The aim here is to find the biaxial strain in the (100) plane at which ZnCoPt2O4 (P2/m) has a volume per atom of 10.52 Å³, within 0.02 Å³. The calculations use PBEsol in the unnamed plane-wave code. Runs exist for -3, -2, -1 and 0 % and for no other settings.

We start at 0 %, which gives 10.64 Å³.

The value so far is too high. Since stretching a crystal usually gives it more volume, the next setting to try is -1 %, which gives 10.53 Å³.

That counts as a match for the target, and the search ends here after two runs.